**Biaxial strain in the (0001) plane as a route to a target band gap in ZnAl3GaCdO8 (R3m)**

The question here is the biaxial strain in the (0001) plane at which ZnAl3GaCdO8 (R3m) attains a band gap of 4.414 eV, within 0.010 eV, and it is answered by calculations with HSE06@PBE in GPAW 26.7.0. Before these calculations, the structures were relaxed with another method, PBEsol. Runs could be performed at -1.5, -0.75, 0, +0.75 and +1.5 % and at no other settings.

At 0 %, the first run yields 4.559 eV.

With the result too high and no direction yet known, a second run is made at +0.75 %, giving 4.524 eV.

Further along, at +1.5 %, the value becomes 4.407 eV, the previous step having been too short.

That result is within the tolerance, and no further runs were needed.